The strain along [110] under uniaxial stress is adjusted until the minimum direct gap of Ca2GeO4 (I4/mmm) lies within 0.004 eV of 5.605 eV. Each run uses HSE06 as implemented in VASP 6.6.1. The search is restricted to 0, +0.5, +1 and +1.5 %, since runs are possible at these settings alone.

The initial setting is 0 %. It gives 5.633 eV.

The first run was made at an extreme setting. Its result was too high. This left only the settings on one side as candidates. The next choice was +0.5 %, which gave 5.607 eV. With this result, the target of 5.605 eV is met within the tolerance. The search is complete.